Using VASP 6.6.1 with HLE16, we calculate the electronic permittivity of 8 crystals that contain sulfur, one at a time, looking for a value of 4.508 within 0.050. Each crystal structure was first relaxed with r2SCAN, and the calculations were then performed on the relaxed structures.

For each candidate the minimum direct gap is known from earlier work, and the values are shown below.

| candidate | structure | minimum direct gap (eV) |
|---|---|---|
| Zn3CdSeS3 | P3m1 | 2.789 |
| LiGaSeS | I2_12_12_1 | 3.384 |
| Mg3ZnS4 | P-43m | 4.469 |
| Mg2GaAuS4 | I-42m | 2.750 |
| Mg2GaAgS4 | I-42m | 3.554 |
| Ba2HfS4 | I4/mmm | 1.305 |
| Zn3HgSeS3 | P3m1 | 2.072 |
| BeS | zinc blende | 6.555 |

To guide the choice, we rely on earlier results for crystals that contain sulfur: where the minimum direct gap is larger, the electronic permittivity is mostly lower.

Our first candidate, Mg3ZnS4, gives 3.496. Since the value is too low, we try Zn3HgSeS3, whose minimum direct gap is smaller at 2.072 eV. The result is 5.061. A linear estimate from the last two results suggests a minimum direct gap of about 2.919 eV. Among those left, Zn3CdSeS3 is nearest, with 2.789 eV. Its result is 4.550. The target of 4.508 is met within the tolerance, so this is the crystal we wanted.